For 11 crystals of three elements, the volume per atom is calculated successively with rev-vdW-DF2+U in VASP 6.6.1 until one is found with a value of 11.857 Å³, within 0.400 Å³. The mean atomic mass of each candidate is already known and is listed in the following table.

| candidate | mean atomic mass (u) |
|---|---|
| HfGeO3 (cubic perovskite) | 59.82 |
| V2CoO4 (spinel) | 32.12 |
| ZnPbP2 (I-42d) | 83.63 |
| GeSnO3 (cubic perovskite) | 47.87 |
| TiGeO3 (cubic perovskite) | 33.70 |
| GeSiO3 (cubic perovskite) | 29.74 |
| CoPtO2 (R-3m) | 71.50 |
| ZnCdO2 (P4/mmm) | 52.45 |
| Cr2CoO4 (spinel) | 32.42 |
| ZnGeP2 (I-42d) | 49.99 |
| ZrGeO3 (cubic perovskite) | 42.37 |

In crystals of three elements, a higher mean atomic mass has usually been associated with a larger volume per atom. This observation, limited to crystals of three elements, guides the order in which candidates are examined. Starting with Cr2CoO4, the calculated volume per atom amounts to 10.642 Å³. This result is too low, so a crystal with a higher mean atomic mass is taken next: TiGeO3, whose mean atomic mass is 33.70 u. It gives 11.872 Å³. This crystal is therefore the one sought, and the search concludes.